The aim here is to find the share of Li replaced by La at which LiAg (CsCl type) has a volume per atom of 15.31 Å³, within 0.60 Å³. The volume per atom was calculated with PBEsol in VASP. Only the settings 0, 25, 50, 75 and 100 % are accessible in these calculations.

We started at 75 %, which gives 24.62 Å³.

This lies above the target. To learn in which direction the value changes, a second run was made at 25 %, giving 19.67 Å³.

This moved toward the target but fell short of it. Going further, to 0 %, gives 15.00 Å³.

This is within the tolerance, so the search is complete.

Interpolation between the runs suggests that the value equals 15.31 Å³ at about 1.7 %.